The question is which biaxial strain in the (001) plane brings the mean nearest-neighbour distance of TaAlO4 (I-4m2) to 1.9365 Å, with a tolerance of 0.0010 Å. It is answered with PBE calculations in VASP 6.6.1. Results can be obtained for -3, -2, -1 and 0 %, and for no setting in between or beyond.

A first run at 0 % yields 1.9508 Å. So far the result is too high. It is known that stretching a crystal usually moves its atoms apart. This points to -2 % as the next setting, and it gives 1.9370 Å. This is within the tolerance, and the search ends here.